Pressure required for a target lattice parameter a in Al (fcc)

The pressure at which the lattice parameter a of Al (fcc) reaches 3.90 Å, within 0.01 Å, is sought by calculations with PBEsol in ABINIT. Runs are restricted to 0, 3, 6, 9 and 12 GPa.

A first run is made at 0 GPa and gives 4.01 Å. Because pressure usually shortens the lattice parameters, and the value so far is too high, the search was moved to 3 GPa. A value of 3.97 Å was found.

From a straight line through the two most recent results, the target is expected near 8.3 GPa. At 9 GPa, the closest available setting, 3.90 Å is obtained. This lies within the tolerance of the target, and the search is stopped here.

The runs are summarized in the following table in order of execution.

| pressure (GPa) | a (Å) |
|---|---|
| 0 | 4.01 |
| 3 | 3.97 |
| 9 | 3.90 |